Calculations with r2SCAN in the unnamed code are used to find which of 15 crystals of four elements has a Debye temperature of 464.1 K, within 20.0 K. They are made for one candidate at a time.

The following table lists the known mean atomic mass of every candidate.

```
candidate	structure	mean atomic mass (u)
NbV5CoRh	Pmm2	63.7
TaWSi2Ge2	P4mm	94.4
AlCdBiTe	R3m	119.0
TiTaAlMo	P4mm	87.9
ZrHf2CN2	P3m1	81.4
Sc2AlGaN4	Cm	30.3
ZrTiAl4O10	Amm2	25.4
LaSc2S4Cl	P4/mmm	49.1
CdHgTeS	P-4m2	118.2
Nb3AgPtW3	Pmmm	141.6
YSc2InAs4	I4/mmm	74.2
InAgTeSe	Pmm2	107.3
Li2Zn2AsP	P-4m2	41.8
Li2ScInO4	I-4m2	29.7
BaTi2PbO6	Fm-3m	53.6
```

In earlier results for crystals of four elements, the crystals whose mean atomic mass is higher mostly have a Debye temperature that is lower. This trend guides the choice.

We begin with AlCdBiTe and obtain 188.8 K. To bring the value up, we move to a lower mean atomic mass and take YSc2InAs4, at 74.2 u. The calculation gives 345.7 K. By a linear estimate the target should lie at a mean atomic mass of about 40.4 u. No remaining candidate is closer than Li2Zn2AsP, at 41.8 u, and its result is 451.6 K. With this, the crystal that matches the target of 464.1 K has been found.